At what biaxial strain in the (11-20) plane does the maximum zone-centre phonon frequency without LO shift of GaP (wurtzite) reach 337.9 cm⁻¹, within 1.0 cm⁻¹? Calculations with PBEsol in VASP answer this. Runs are available only at 0, +1.5, +3 and +4.5 %.

The search starts at 0 %. The result there is 366.4 cm⁻¹. The search began at the end of the range. That first value was too high. So the remaining settings all lie on one side. Next comes +3 %, which gives 344.2 cm⁻¹. The last two points, joined by a straight line, meet the target at about +3.9 %. The closest setting on offer is +4.5 %. There the value is 338.0 cm⁻¹. That is within the allowed distance from 337.9 cm⁻¹. The search is complete.

Each run from the text above appears in the following table. Rows follow the order of the runs.

| strain (%) | max. phonon at Γ, no LO shift (cm⁻¹) |
|---|---|
| 0 | 366.4 |
| 3 | 344.2 |
| 4.5 | 338.0 |